# Crystals that contain barium: screening by elastic constant C11

Calculations with SevenNet-0 in SevenNet 0.13.0 are used to identify, among 10 crystals that contain barium, a crystal with an elastic constant C11 of 280.77 GPa, within 9.00 GPa. Candidates are taken one at a time.

The formation energy of each candidate, known from earlier calculations, is listed in the following table.

| candidate | structure | formation energy (eV/atom) |
|---|---|---|
| Ba2Hf2SO5 | I4/mmm | -3.06 |
| BaSrRu2O6 | P4/mmm | -1.76 |
| BaSrTiNbO6 | P4/mmm | -2.98 |
| BaAl2AuGe | I4mm | -0.58 |
| BaSnCO | P3m1 | -0.60 |
| BaFe2AsP | I4mm | -0.75 |
| Ba3SiO | Pm-3m | -1.21 |
| BaCaScNbO6 | R3 | -3.09 |
| BaZrO2F2 | R3m | -3.35 |
| Ba4BiSb | I4mm | -0.92 |

In selecting candidates, use was made of the observation that crystals that contain barium with a higher formation energy mostly have a lower elastic constant C11, according to earlier results.

Starting with Ba2Hf2SO5, the calculated value is 292.75 GPa. The value exceeds the target. The next candidate therefore has a higher formation energy: BaSrTiNbO6, at -2.98 eV/atom, which gives 283.38 GPa. Its value lies within the tolerance, and it is thus the crystal sought.